For Hf2SiSnO8 (I-4m2), the biaxial strain in the (001) plane is varied until the minimum direct gap lies within 0.010 eV of 3.479 eV. The minimum direct gap at each setting is calculated with PBE in VASP. Runs are available only at -3, -1.5, 0, +1.5 and +3 %.

A first calculation at 0 % yields 3.357 eV. This is too low, and one run does not show which way to go, so a second run is made at -1.5 %. It gives 3.421 eV.

The last two results, joined by a straight line, point to about -2.9 %. We run the nearest available setting, -3 %, and obtain 3.476 eV. The result matches the target of 3.479 eV within the tolerance, so the search stops after three runs.